The aim is to find the biaxial strain in the (0001) plane giving Li2TaNbO6 (R3) a mean nearest-neighbour distance of 1.9160 Å, accurate to 0.0010 Å. Each run is a PET-MAD-S 1.6 calculation in UPET. The runs are restricted to -1.6, -0.8, 0, +0.8 and +1.6 %. No other settings can be used.

At 0 %, the first value obtained is 1.9221 Å.
The current value is too high. It is known that stretching a crystal usually moves its atoms apart, so −0.8 % is the sensible next step. The run at −0.8 % gives 1.9166 Å.
That is close enough to the target of 1.9160 Å, and the search stops after two runs.